I ask at which biaxial strain in the (110) plane the volume per atom of Rh (fcc) reaches 14.546 Å³, within 0.020 Å³, and answer this with SevenNet-0 calculations in SevenNet. Calculations were feasible at -2, -1, 0, +1 and +2 % and at no other setting.

The initial run at 0 % gives a value of 14.256 Å³. At this point my result was too low. It is known that stretching a crystal usually gives it more volume, so the next setting I chose was +1 %, and it yielded 14.387 Å³.

The last two runs, joined by a straight line, put the target at roughly +2.2 %. At +2 %, the nearest available setting, I find 14.533 Å³. This is close enough to 14.546 Å³ to meet the tolerance, and I stopped there.